We want to find the biaxial strain in the (001) plane at which ZnNi (P4/mmm) has a density of states near the Fermi level of 0.348 states/eV per atom, within 0.004 states/eV per atom. The runs are done with WC, using ABINIT 10.8.3. The crystal structures were relaxed beforehand with PBE. We should keep in mind that runs can only be made at the following settings: 0, +1, +2 and +3 %.

Starting at +1 %, we find 0.318 states/eV per atom. We are too low, but one run does not show which direction raises the value. A second run at +2 % gives 0.348 states/eV per atom. With this the target of 0.348 states/eV per atom is reached within the tolerance, and the search ends after two runs.